## Matching a target density in Ge2SnTe3 (Cm) through the biaxial strain in the (100) plane

To find the biaxial strain in the (100) plane at which the density of Ge2SnTe3 (Cm) comes to 6.114 g/cm³ (within 0.010 g/cm³), I ran PBE calculations in VASP 6.6.1. The available runs are at -3, -2, -1 and 0 %, and computing at any other setting was not possible.

First try: 0 %, which gives 5.914 g/cm³. Given that stretching a crystal usually lowers its density and that the result is too low, -1 % is next. That run returned 6.019 g/cm³. Drawing a straight line through the last two points puts the target near -1.9 %. At -2 %, the closest setting available, the result is 6.118 g/cm³. That matches 6.114 g/cm³ within tolerance, so the search is done.